Target: an effective hole mass of 0.61 mₑ, within 0.08 mₑ. Candidates: 10 crystals that contain indium. Each is calculated in turn with LDA in CP2K 2026.2. For each candidate, the band gap was calculated earlier. The table below collects these values.

| candidate | structure | band gap (eV) |
|---|---|---|
| Sc3AlInN5 | R3m | 0.774 |
| ZnAlInO4 | R3m | 1.850 |
| AlGaInP3 | P3m1 | 1.016 |
| GaIn3Se2S2 | P3m1 | 0.340 |
| Al2InAs3 | P3m1 | 0.862 |
| Sc2GaInS6 | Cm | 1.243 |
| Ga2In3P5 | R3m | 0.508 |
| InB2N3 | P6_3/mcm | 2.255 |
| ScAlIn2O6 | Cm | 2.228 |
| Al2In2SbAsP2 | Pm | 0.417 |

Earlier results for crystals that contain indium show a trend. Those with a larger band gap mostly have a larger effective hole mass. This guides the choice of candidates. The first candidate is Ga2In3P5. Its effective hole mass comes out as 0.14 mₑ. Since the value is too low, Al2InAs3 follows. Its band gap of 0.862 eV is larger. The calculation gives 0.16 mₑ. Too low. The next pick is Sc2GaInS6, whose band gap is larger, at 1.243 eV. It gives 0.61 mₑ. Its value meets the target of 0.61 mₑ within the tolerance. The search stops with this crystal.